Which pressure gives GaBN2 (P-6m2) the volume per atom we want?

I want the volume per atom of GaBN2 (P-6m2) to come to 12.28 Å³, within 0.07 Å³, and I search for the pressure that achieves this with rev-vdW-DF2 calculations in VASP. Runs are available at 0, 1, 2, 3 and 4 GPa and at no other setting.

I start at 0 GPa and get 12.75 Å³. With the value too high, I look at what we know: pressure lowers the volume per atom. This points me to 2 GPa, and that run gives 11.96 Å³. I fit a straight line to the last two runs and read off about 1.2 GPa. The run at 1 GPa, the nearest available setting, gives 12.29 Å³. That is within the tolerance, which ends the search.